Search for a target phonon-limited resistivity at 300 K among crystals that contain tungsten

Out of 11 crystals that contain tungsten, I wanted one whose phonon-limited resistivity at 300 K came to 59.50 μΩ cm within 2.00 μΩ cm. I ran PBEsol calculations in the unnamed plane-wave code, one candidate after another. I started from the Fermi velocity values that earlier calculations had produced for the candidates:

| candidate | mean Fermi velocity (×10⁵ m/s) |
|---|---|
| WMo3 (P2/m) | 7.251 |
| Nb3W (Fm-3m) | 6.028 |
| TaWN2 (Imm2) | 5.634 |
| WMoSiGe (Pmm2) | 4.117 |
| PtWGe2 (Heusler) | 6.614 |
| WMoGe (R3m) | 3.414 |
| WMo (CsCl type) | 6.434 |
| TiAlCuW (F-43m) | 2.206 |
| AgPtW2 (Pmm2) | 4.042 |
| AgIrW2 (Pmm2) | 3.944 |
| PtRuW2 (Pmm2) | 4.319 |

In earlier results for crystals that contain tungsten, the phonon-limited resistivity at 300 K was mostly lower when the Fermi velocity was higher, which I used to pick the next candidate.

1. The search began with PtRuW2, for which I got 21.02 μΩ cm.
2. That was too low, so I took a crystal with a lower Fermi velocity next: TiAlCuW, with a Fermi velocity of 2.206 ×10⁵ m/s. It gave 63.74 μΩ cm.
3. That was too high, so I took a crystal with a higher Fermi velocity next: WMoGe, with a Fermi velocity of 3.414 ×10⁵ m/s. It gave 59.71 μΩ cm.

Since that was close enough to 59.50 μΩ cm, this crystal was the one sought.